### Finding the strain along [1-100] under uniaxial stress at which Ga2SeS (P3m1) reaches a target minimum direct gap

Using HSE06@PBE in GPAW, I look for the strain along [1-100] under uniaxial stress at which Ga2SeS (P3m1) reaches a minimum direct gap of 1.710 eV, within 0.020 eV. Before these calculations, all structures were relaxed with PBE+D3(BJ). The settings I can compute are limited to -1, 0, +1 and +2 %.

Run one, at 0 %: 1.880 eV. Too high so far. I probe +1 % to see which way the value moves, and obtain 1.778 eV.

From a straight line through the last two points, the target lies at roughly +1.7 %. I use +2 % and get 1.672 eV. The search ends without a match. Results for +1 % and +2 %, adjacent settings, fall on either side of 1.710 eV, and both are outside the tolerance. +2 % comes closest at 1.672 eV. Interpolating linearly between them, I estimate the target setting at about +1.6 %.